Among 10 crystals that contain hydrogen, which one reaches a Debye temperature of 238.31 K within 6.00 K? The Debye temperature is calculated for a single candidate at a time, using PET-OMAD-S in UPET.

For each candidate, the volume per atom is available from previous calculations and is listed below.

```json
[
  {"candidate": "TiNbH4 (P4/mmm)", "volume per atom (Å³)": 7.3},
  {"candidate": "SrAlGeH (P3m1)", "volume per atom (Å³)": 18.7},
  {"candidate": "K4H3I (Pm-3m)", "volume per atom (Å³)": 31.8},
  {"candidate": "SrIn2H2 (P-3m1)", "volume per atom (Å³)": 18.7},
  {"candidate": "LuTi3H8 (Pm-3m)", "volume per atom (Å³)": 7.7},
  {"candidate": "KNaH2 (P4/mmm)", "volume per atom (Å³)": 18.3},
  {"candidate": "Pb2HN (R-3m)", "volume per atom (Å³)": 17.2},
  {"candidate": "Na4H3I (Pm-3m)", "volume per atom (Å³)": 22.4},
  {"candidate": "Li4H3I (Pm-3m)", "volume per atom (Å³)": 15.7},
  {"candidate": "YHO2 (Pmn2_1)", "volume per atom (Å³)": 11.2}
]
```

For crystals that contain hydrogen, earlier results suggest that the Debye temperature is mostly lower where the volume per atom is larger. We let this guide the search. Our first choice is SrIn2H2. Its Debye temperature is 253.69 K. The value is too high. Na4H3I has a larger volume per atom, namely 22.4 Å³, so it comes next, giving 278.10 K. The rule of thumb fails for Na4H3I, whose result lies further from the target. So the volume per atom is not all that counts. We continue. To bring the result down, we choose K4H3I, whose volume per atom is larger at 31.8 Å³. The calculation gives 234.78 K. K4H3I meets the target with 234.78 K, after three runs.